We looked for the share of Si replaced by Ge that brings the mean nearest-neighbour distance of Si3N4 (I-43d) to 1.8639 Å (tolerance 0.0050 Å), calculating with PBE in Quantum ESPRESSO. The settings open to us are limited to 0, 16.7, 66.7, 83.3 and 100 %.

Starting at 16.7 %, we obtain 1.7591 Å. That is too low, and one run does not show which way to go, so we tried 83.3 % next, which gives 1.8205 Å. The result moved towards the target without reaching it. Going further, to 100 %, gives 1.8652 Å. That meets the tolerance, and the search finishes after three runs.

The table below summarises each run in turn, in the order carried out.

```
share replaced (%)	mean nearest-neighbour distance (Å)
16.7	1.7591
83.3	1.8205
100	1.8652
```